At which biaxial strain in the (001) plane does the density of BaSrTi2O6 (P4mm) reach 5.30 g/cm³, within 0.01 g/cm³? This section answers the question with CHGNet 0.3.0 calculations in the chgnet package. You may choose only among -1.5, 0, +1.5 and +3 %, since no other settings can be run.

The first run, at +3 %, gives 5.24 g/cm³. At this point the value is too low. It is known that stretching a crystal usually lowers its density, so the search moves to 0 %. The result there is 5.36 g/cm³. The last two runs define a straight line, which crosses the target at about +1.5 %. At +1.5 %, the nearest available setting, the result is 5.30 g/cm³. This meets the tolerance, and the search finishes.